**Setting the biaxial strain in the (0001) plane to get the target volume per atom for BaW6O18 (P6mm)**

To see where the volume per atom of BaW6O18 (P6mm) comes to 13.64 Å³ within 0.06 Å³, I varied the biaxial strain in the (0001) plane and calculated each case with PET-MAD-S 1.6 in UPET. I can't choose the setting freely. The runs can be done at -3, -1.5, 0 and +1.5 % and at no other values.

I started at +1.5 % and got 14.75 Å³. The value so far was too high. Since stretching a crystal usually gives it more volume, I knew which side to go to, and the next run at −1.5 % gave 13.95 Å³. From a linear estimate based on the last two results, the target should lie near −2.7 %. I ran the closest available setting, −3 %, and got 13.64 Å³. This is close enough to 13.64 Å³, and the search ended with that run.

Here is the full list of runs, in the order I ran them.

| strain (%) | volume per atom (Å³) |
|---|---|
| 1.5 | 14.75 |
| −1.5 | 13.95 |
| −3 | 13.64 |